The search concerns ZrTa3Si2 (Pmc2_1): which biaxial strain in the (001) plane gives a density of 10.864 g/cm³, within 0.030 g/cm³? It is carried out with PBE in VASP. Runs can be performed at the following settings only: -1.5, 0, +1.5 and +3 %.

At 0 %, the first result is 11.275 g/cm³.

So far the result is too high. It is known that stretching a crystal usually lowers its density. The next setting was therefore +3 %, which gave 10.880 g/cm³.

With this, the target of 10.864 g/cm³ is matched within the tolerance. The search ends here.